## Finding a specified defect formation energy among zinc vacancies

This protocol describes a search through 13 zinc vacancies for a defect formation energy of 3.273 eV, within 0.100 eV. The candidates are calculated one by one with MACE 0.3.16 at the MACE-MPA-0 level.

The following table gives, for each candidate, the outward shift of the neighbours as found in earlier calculations.

| candidate | crystal structure | defect | mean outward shift of neighbours (Å) |
|---|---|---|---|
| MgZnGe2O6 | R3 | Zn vacancy, cell of 39 atoms | 0.08 |
| MgZn4O5 | Cm | Zn vacancy (site 4 of 4), cell of 29 atoms | 0.20 |
| VZn3 | Cu3Au type | Zn vacancy, cell of 31 atoms | -0.02 |
| Zn2AlGa3O8 | R-3m | Zn vacancy, cell of 27 atoms | 0.10 |
| Zn3BeSeS3 | P3m1 | Zn vacancy (site 2 of 3), cell of 31 atoms | -0.07 |
| ZnCdSnO4 | Imma | Zn vacancy, cell of 27 atoms | 0.14 |
| MgZn2O3 | P3m1 | Zn vacancy (site 2 of 4), cell of 35 atoms | 0.24 |
| Mg3ZnO4 | R-3m | Zn vacancy, cell of 31 atoms | 0.08 |
| MgZn4SeS4 | R3m | Zn vacancy (site 1 of 4), cell of 29 atoms | -0.12 |
| Zn2CdHgS4 | P3m1 | Zn vacancy (site 1 of 2), +2.4% biaxial strain in the (0001) plane, cell of 31 atoms | -0.02 |
| ZnCo2S4 | spinel | Zn vacancy, cell of 27 atoms | 0.01 |
| Zn2InCuSe4 | I-42m | Zn vacancy, cell of 31 atoms | -0.12 |
| ZnPb | CsCl type | Zn vacancy, cell of 31 atoms | -0.01 |

Among zinc vacancies, a larger outward shift of the neighbours mostly goes with a higher defect formation energy, as earlier results show. We use this to choose which candidate to calculate.

The first candidate is the Zn vacancy in MgZn2O3. Its defect formation energy comes out as 4.388 eV.

That is too high, so a crystal with a smaller outward shift of the neighbours is next: the Zn vacancy in MgZn4O5, with an outward shift of the neighbours of 0.20 Å. It gives 4.538 eV.

Contrary to the rule of thumb, the Zn vacancy in MgZn4O5 took us further from the target. The outward shift of the neighbours evidently does not decide everything, and the search goes on. We are above the target and go to a smaller outward shift of the neighbours: the calculation for the Zn vacancy in Zn2AlGa3O8, with an outward shift of the neighbours of 0.10 Å, yields 6.068 eV.

The result for the Zn vacancy in Zn2AlGa3O8 moved away from the target, against the rule of thumb. So the outward shift of the neighbours is not all that counts. We continue the search. Since we are above the target, we move to a smaller outward shift of the neighbours. The Zn vacancy in Zn3BeSeS3, at -0.07 Å, gives 3.210 eV.

The search is complete: this is the crystal we were after, found after four runs.